Screening crystals that contain caesium by band gap

The question is which of 13 crystals that contain caesium has a band gap of 6.39 eV, to within 0.09 eV. The band gap is calculated for one candidate at a time with FLEUR at the WC level. The calculations start from structures that had been relaxed with r2SCAN. Each candidate's mean atomic mass is known from the outset and appears in the table that follows.

```json
[
  {"candidate": "CsH (CsCl type)", "mean atomic mass (u)": 67.0},
  {"candidate": "CsSnBr3 (cubic perovskite)", "mean atomic mass (u)": 98.3},
  {"candidate": "CsAu3Se2 (P-3m1)", "mean atomic mass (u)": 147.0},
  {"candidate": "CsRbCd2Br6 (Fm-3m)", "mean atomic mass (u)": 92.3},
  {"candidate": "Cs2SnBr6 (Fm-3m)", "mean atomic mass (u)": 96.0},
  {"candidate": "Cs2PdI6 (I4/mmm)", "mean atomic mass (u)": 126.0},
  {"candidate": "Cs6CuAgO2 (P-6m2)", "mean atomic mass (u)": 100.1},
  {"candidate": "CsGeI3 (R3m)", "mean atomic mass (u)": 117.2},
  {"candidate": "Cs2GeF6 (Fm-3m)", "mean atomic mass (u)": 50.3},
  {"candidate": "CsPbI3 (cubic perovskite)", "mean atomic mass (u)": 144.2},
  {"candidate": "CsGeI3 (cubic perovskite)", "mean atomic mass (u)": 117.2},
  {"candidate": "CsBi2 (cubic Laves)", "mean atomic mass (u)": 183.6},
  {"candidate": "CsSnI3 (cubic perovskite)", "mean atomic mass (u)": 126.5}
]
```

Which candidate to try is decided with reference to crystals that contain caesium, for which earlier work shows that a higher mean atomic mass is mostly accompanied by a smaller band gap.

The first candidate is CsPbI3, whose band gap comes out at 1.33 eV.

This is too low, so a crystal with a lower mean atomic mass is taken next: Cs2GeF6, whose mean atomic mass is 50.3 u. It gives 6.45 eV.

The target of 6.39 eV is matched to within the tolerance, and the search among the crystals stops here.